For Ba2ZrTiO6 (P4mm), we look for the biaxial strain in the (001) plane at which the mean nearest-neighbour distance comes to 2.1249 Å, allowing a deviation of 0.0020 Å. Each run uses PET-OMAD-S in UPET 0.3.1. Calculations are available only at the following settings: -2, -1, 0, +1 and +2 %.

To start, we try 0 %, which gives 2.1331 Å. Physics tells us that stretching a crystal usually moves its atoms apart. With the current value too high, the search moves to −2 %, which gives 2.1108 Å. Next, a straight line through the two latest points suggests about −0.7 %. The nearest available choice, −1 %, yields 2.1246 Å. We have reached the target of 2.1249 Å within the tolerance, so we stop.